Which of 11 crystals of four elements has a transverse speed of sound of 3.919 km/s, within 0.080 km/s? We calculate the transverse speed of sound for one candidate at a time, with PET-OMat-S in UPET.

Earlier calculations give the following volume per atom for the candidates:

```
candidate	volume per atom (Å³)
NiPdPtRu (Pmmm)	13.924
MnCr3AlGa (P4mm)	12.358
Zn2CdHgTe4 (I-4)	32.855
Zn7Hg2Te6S3 (Cm)	27.810
HfVWC3 (P3m1)	10.645
Ba4MgZnAs4 (I222)	32.078
K2NaAlP2 (Ibam)	25.773
Ta8NbWC10 (P2/m)	11.167
Mg7ZnTe2Se6 (Amm2)	28.234
Mg2Zn5CdTe8 (R3m)	31.607
MnCr2Ni2Pt3 (Cmmm)	13.475
```

The choice is guided by earlier results for crystals of four elements: there, a larger volume per atom mostly means a lower transverse speed of sound.

The first candidate is Zn7Hg2Te6S3, with a transverse speed of sound of 1.893 km/s. The value falls short, so we choose a smaller volume per atom. HfVWC3, with 10.645 Å³, gives 3.932 km/s. This crystal fits the target within tolerance, so the search stops here.